At which pressure does the lattice parameter c of ZrTiO4 (P2_1/m) reach 7.411 Å, within 0.002 Å? Calculations with PET-OMat-S in UPET answer this. We can run at 0, 2.5, 5 and 10 GPa and at no other setting.

The run at 0 GPa comes first and gives 7.420 Å. With the value too high and given that pressure usually shortens the lattice parameters, the search continues at 2.5 GPa: 7.418 Å. From a straight line through the last two runs, the estimate is 11.3 GPa. The run at 10 GPa, nearest to it, gives 7.386 Å. A linear estimate from the last two runs puts the target at about 4.1 GPa, so we run the closest setting, 5 GPa, and get 7.410 Å. This lies close enough to the target of 7.411 Å, and the search is complete after four runs.